# Screening crystals of space group Pm-3m for a target elastic constant C12

Which of 16 crystals of space group Pm-3m has an elastic constant C12 of 123.9 GPa, within 4.0 GPa? We calculate the elastic constant C12 with MACE-MPA-0 in MACE 0.3.16, one candidate at a time.

Earlier calculations provide the mean nearest-neighbour distance of all candidates, listed here.

| candidate | mean nearest-neighbour distance (Å) |
|---|---|
| Sc3SnB | 2.51 |
| Ti3TaC4 | 2.18 |
| SrB6 | 1.89 |
| Mg3CuO4 | 2.12 |
| MgNi3C | 2.06 |
| Ti3AlC | 2.25 |
| SnPb3O | 2.75 |
| SrEu3O4 | 2.56 |
| Hf4O | 2.42 |
| NbO | 2.12 |
| Sc3InN | 2.42 |
| Ba3GeS4 | 3.14 |
| CaNi3C | 2.14 |
| Sc3TlB | 2.53 |
| Sn4Se3S | 3.00 |
| Ca3AsN | 2.58 |

We can use a trend from earlier results for crystals of space group Pm-3m: those with a larger mean nearest-neighbour distance mostly show a lower elastic constant C12.

1. Starting with NbO, we obtain 141.0 GPa.
2. Because the last result is too high, the next choice is Ti3AlC, a crystal with a larger mean nearest-neighbour distance (2.25 Å). It gives 95.9 GPa.
3. From a straight line through the two most recent results, the target corresponds to a mean nearest-neighbour distance of about 2.17 Å. The closest remaining crystal is Ti3TaC4 (2.18 Å), with a result of 124.5 GPa.

This crystal therefore meets the target of 123.9 GPa, and the search is complete.